This report tracks a search for the pressure that brings the density of HfAu2 (I4/mmm) to 17.767 g/cm³ within 0.040 g/cm³, using MACE-MPA-0 in MACE 0.3.16. At present, runs can be done only at 0, 2, 4 and 8 GPa.

Starting at 0 GPa gives 16.962 g/cm³. It is known that pressure raises the density. With the value too low, the next setting is 2 GPa, and it gives 17.188 g/cm³. A straight line through the last two results meets the target at about 7.1 GPa, so we run at the nearest available setting, 8 GPa, and get 17.767 g/cm³. This meets the target: 8 GPa, with 17.767 g/cm³, after three runs.

Summary of all runs so far, in the order they were made:

| pressure (GPa) | density (g/cm³) |
|---|---|
| 0 | 16.962 |
| 2 | 17.188 |
| 8 | 17.767 |